Finding the biaxial strain in the (100) plane that gives Mg3HgO4 (Cmmm) a chosen density

Calculations with PBE in VASP are used to find the biaxial strain in the (100) plane at which the density of Mg3HgO4 (Cmmm) comes to 6.303 g/cm³, within 0.008 g/cm³. Runs are possible at -2.25, -1.5, -0.75 and 0 %, and not at any setting in between.

A first run is made at -0.75 %. It gives 6.360 g/cm³.

Here the value is too high, and stretching a crystal usually lowers its density. This points to 0 % as the next setting, which yields 6.304 g/cm³.

The target, 6.303 g/cm³, is reached within the tolerance, so the search ends.